# Matching a set value of minimum optical phonon frequency in a screen of crystals of space group P3m1

The question addressed was which of 15 crystals of space group P3m1 attains a minimum optical phonon frequency of 45.77 cm⁻¹, within 3.00 cm⁻¹. The minimum optical phonon frequency was calculated successively for single candidates, using PET-OMat-S with UPET. For each candidate, the bulk modulus was determined in earlier calculations. These values are listed in the following table.

```
candidate   bulk modulus (GPa)
Al6As5P                  69.58
In3AsPN                  62.84
Co2AgIr                 176.91
CuAuSnBi                 69.73
Fe2NCl                   68.87
Co2NCl                   85.18
Zn8Te3SeS4               53.94
Al3Ga2InP6               74.44
Al4PN3                  142.23
Ga5BP6                   83.14
Ti2TaCo8Mo              184.75
Ge13Pb3                  45.98
Zn4TeS3                  58.36
AlGaBAs3                 75.38
Si5Ge5Sn2                60.66
```

Since, for crystals of space group P3m1, a higher bulk modulus has mostly been accompanied by a higher minimum optical phonon frequency in earlier results, candidates are chosen with this in view.

The calculations began with Al4PN3, whose minimum optical phonon frequency came out as 120.92 cm⁻¹. A result above the target was obtained, so Ge13Pb3 was selected, having a lower bulk modulus of 45.98 GPa. The calculation gave 20.30 cm⁻¹. Drawing a straight line through the previous two results pointed to a bulk modulus of about 70.34 GPa. Among those left, CuAuSnBi (69.73 GPa) was closest. Its result was 61.38 cm⁻¹. A linear estimate from the last two results indicated a bulk modulus of about 60.71 GPa. The nearest remaining candidate, Si5Ge5Sn2 (60.66 GPa), yielded 38.91 cm⁻¹. A linear estimate from the last two results placed the target at a bulk modulus of about 63.43 GPa. The nearest candidate left was In3AsPN (62.84 GPa), which gave 40.78 cm⁻¹. Since the last result was too low, a candidate with a higher bulk modulus was taken. For Al6As5P (69.58 GPa), 46.73 cm⁻¹ was obtained. The target of 45.77 cm⁻¹ is thus met within the tolerance, and the search is concluded after six runs.